This section traces a search for the strain along [110] under uniaxial stress at which the density of Ba2ZrHfO6 (Fm-3m) equals 7.135 g/cm³, within 0.008 g/cm³, based on PBE calculations performed in VASP. It should be kept in mind that the calculations were restricted to -1.5, 0, +1.5 and +3 %.

The search opens with a run at 0 %, which gives 7.082 g/cm³.

The current value is too low, and the physics offers a clear guide here: stretching a crystal usually lowers its density. Following this, the search turns to -1.5 %, where the value is 7.135 g/cm³. This meets the target of 7.135 g/cm³ within the tolerance, which concludes the search after two runs.